Calculations with PBEsol (VASP) were used to establish which pressure brings the longitudinal speed of sound of Ir (fcc) to 5.711 km/s, with a tolerance of 0.010 km/s. Runs are restricted to 0, 4, 8 and 12 GPa.

The first run, at 0 GPa, gives 5.617 km/s.

At the outermost setting the value already fell short of the target, which leaves settings on one side only. Of these, 4 GPa is run next, with a result of 5.712 km/s. The result meets the target of 5.711 km/s within the tolerance, which ends the search.